**Searching crystals of space group P1 for a crystal with a chosen band gap**

The task is to pick out, among 9 crystals of space group P1, one with a band gap of 2.28 eV, within 0.10 eV. Each candidate is calculated in turn with PBEsol in Quantum ESPRESSO 7.5. What is known beforehand is the mean atomic mass of each crystal, listed in the table below.

```
candidate     mean atomic mass (u)
Li4AlGa3O8                    24.5
Cd12TeSeS10                   78.2
SiGeS3O                       35.5
Na6Li2HfO6                    28.4
MgZn3Cd2O6                    45.1
AlGa10SbP12                   50.7
Sc2Al2GaInN6                  34.4
Li3AlGa2SO5                   24.9
In10Sb3As6P                   99.7
```

Past results for crystals of space group P1 suggest that a higher mean atomic mass mostly comes with a smaller band gap. The search leans on that tendency when picking candidates. The search starts with SiGeS3O, which gives 2.63 eV. That is too high, so the next candidate should have a higher mean atomic mass: AlGa10SbP12, with 50.7 u. It gives 0.28 eV. The value lies below the target. A lower mean atomic mass is needed, and MgZn3Cd2O6, with 45.1 u, gives 0.47 eV. The search closes here with nothing found. The results so far, read together with the rule that guided each choice, place the wanted mean atomic mass between 35.5 u and 45.1 u. No candidate left to try lies in that range, and the closest any result came was SiGeS3O's 2.63 eV.